### Screening crystals that contain vanadium by density

Among 15 crystals that contain vanadium, we look for a density of 4.674 g/cm³ within 0.200 g/cm³, computing each candidate with PBE in Quantum ESPRESSO.

Each candidate comes with a known mean atomic mass, as listed here:

| candidate | mean atomic mass (u) |
|---|---|
| VAlC2 (R-3m) | 25 |
| Na2VPtO4 (C2/m) | 44 |
| HfVCN (P4/mmm) | 64 |
| NbVO5 (Pmn2_1) | 32 |
| VAs (Pnma) | 63 |
| ZrV2N3 (I4/mmm) | 39 |
| VBi2SbO8 (I-4) | 60 |
| TiTaVWC2 (Pm) | 81 |
| VGaO4 (Cmmm) | 31 |
| TiVWN3 (Amm2) | 54 |
| LuV2BiO8 (I-4) | 51 |
| ZrV2H4 (I4_1/a) | 28 |
| La2VMnO6 (P4/mmm) | 48 |
| V5Si3 (P6_3/mcm) | 42 |
| Ta2NbVN4 (P3m1) | 70 |

The choice follows a trend seen in earlier results for crystals that contain vanadium. Those with a higher mean atomic mass mostly also have a higher density.

1. For Na2VPtO4, the first candidate, we obtain a density of 5.360 g/cm³.
2. Since the result is too high, we go to a lower mean atomic mass: ZrV2N3, at 39 u, gives 6.425 g/cm³.
3. The rule of thumb fails for ZrV2N3, so more than the mean atomic mass matters here. We go on with the search. Since the result is too high, we go to a lower mean atomic mass: VAlC2, at 25 u, gives 4.567 g/cm³.

With 4.567 g/cm³, VAlC2 reaches the target of 4.674 g/cm³. We stop after three runs.